Goal: find the biaxial strain in the (0001) plane at which the in-plane stress of AlIn3O6 (R3) reaches -5.9 GPa, within 0.6 GPa. We run PBEsol calculations in VASP. We can run the calculations only at -1.6, -0.8, +0.8 and +1.6 %.

At +1.6 % the calculation returns 5.7 GPa.

The value so far is too high. Since more stretching needs more tensile stress, the next run moves to -0.8 %, which gives -3.0 GPa.

Drawing a straight line through the last two points puts the target near -1.60 %. At -1.6 %, the nearest option, we obtain -6.2 GPa.

This meets the target of -5.9 GPa, so no further runs are needed.